### Locating a target electron affinity among films that contain phosphorus

Which of 14 films that contain phosphorus has an electron affinity of 4.5 eV, within 0.1 eV? We answer this by calculating candidates one by one with SCAN in GPAW 26.7.0. The geometries used here come from an earlier relaxation with PBE. The following table gives the band gap of the candidates, as found in earlier calculations.

| candidate | crystal structure | film | band gap (eV) |
|---|---|---|---|
| Al2Ga3AsP4(100) | Imm2 | 7.9 Å | 1.62 |
| AlGa2AsP2(11-20) | P3m1 | 4.0 Å | 2.19 |
| AlGa4P5(100) | Imm2 | 7.8 Å | 1.62 |
| Al3As2P(11-20) | P3m1 | 8.0 Å | 1.52 |
| Al6As5P(10-10) | P31m | 18.1 Å | 1.82 |
| BP(10-10) | wurtzite | 13.8 Å | 0.72 |
| GaP(10-10) | wurtzite | 13.4 Å | 1.63 |
| Ga2AsP(11-20) | R3m | 8.0 Å | 1.41 |
| AlGa2As2P(11-20) | P3m1 | 6.0 Å | 0.60 |
| Al2GaAs2P(010) | Imm2 | 12.0 Å | 1.43 |
| Ga3AsP2(010) | Imm2 | 11.8 Å | 1.23 |
| InP(110) | zinc blende | 10.5 Å | 1.31 |
| GaAlP2(11-20) | P3m1 | 7.8 Å | 2.08 |
| Ga3Sb2P(010) | Imm2 | 12.7 Å | 0.35 |

The choice is guided by a trend seen in earlier results for films that contain phosphorus: a larger band gap mostly comes with a smaller electron affinity. Starting with AlGa4P5(100), we obtain 4.1 eV. Being below the target, this points to a smaller band gap, so we try BP(10-10) at 0.72 eV. It yields 4.5 eV. This is the crystal that was sought, so the search ends here.